### Search over the biaxial strain in the (111) plane for a desired mean nearest-neighbour distance of ZnCuRh4O8 (F-43m)

Which biaxial strain in the (111) plane gives ZnCuRh4O8 (F-43m) a mean nearest-neighbour distance of 2.000 Å, within 0.001 Å? To find out, we ran PBE+U calculations in VASP 6.6.1 at several settings. The calculations are restricted to the following settings: -3.6, -2.4, -1.2 and 0 %.

The initial setting is 0 %, and it gives 2.017 Å.

Because stretching a crystal usually moves its atoms apart, a result that is too high tells us which side of the range to try next. We therefore choose -2.4 % and obtain 2.000 Å. This lies within the tolerance, which completes the search.